This search seeks the strain along [100] under uniaxial stress for which the minimum direct gap of Ge4TeSe2S (Pm) equals 1.258 eV within 0.010 eV. All runs are GLLB-SC calculations in GPAW. Before these calculations, the structures were relaxed with rev-vdW-DF2. Only the settings -2, -1, 0, +1 and +2 % are available for calculation.

A first calculation at +2 % gives 1.303 eV.

A value that is too high at the end of the range leaves only one direction open. This was the case for the first run. The next run used 0 %. The calculation gave 1.206 eV.

The last two runs, joined by a straight line, point to about +1.1 %. The closest available setting, +1 %, gives 1.256 eV.

This result matches the target of 1.258 eV within the tolerance. The search ends here, after three runs.